Which of the crystals that contain cobalt has the wanted Debye temperature

Which of these 11 crystals that contain cobalt has a Debye temperature of 493.2 K, within 6.0 K? I answered this with MEAM calculations in LAMMPS 22 Jul 2025, one candidate after another. For reference, here is the volume per atom of every candidate from earlier calculations.

\begin{tabular}{lr}
\hline
candidate & volume per atom (Å³) \\
\hline
Co7Ni (Pmm2) & 11.04 \\
CoNi3 (Cmmm) & 10.98 \\
CoCu (Fd-3m) & 11.61 \\
CoCu (Amm2) & 11.54 \\
FeCo8 (I4/mmm) & 11.17 \\
CoNi3 (Cu3Au type) & 10.99 \\
MnCo (CsCl type) & 11.38 \\
Fe8Co7Ni (P4/mmm) & 11.65 \\
MnFeCo2Ni4 (Pmm2) & 11.25 \\
Mn2FeCo5 (I4/mmm) & 11.35 \\
Fe4Co3Ni (Cmmm) & 11.62 \\
\hline
\end{tabular}

For crystals that contain cobalt, earlier results suggest that the Debye temperature is mostly lower when the volume per atom is larger. I pick the next candidate with this in mind.

My first calculation is for MnFeCo2Ni4. The result is 456.7 K. To bring the value up I go to a smaller volume per atom: Co7Ni at 11.04 Å³ gives 472.6 K. Too low, so I move to a smaller volume per atom and pick CoNi3 (Cmmm) (10.98 Å³). The result is 489.1 K. So this is the one, found after three runs.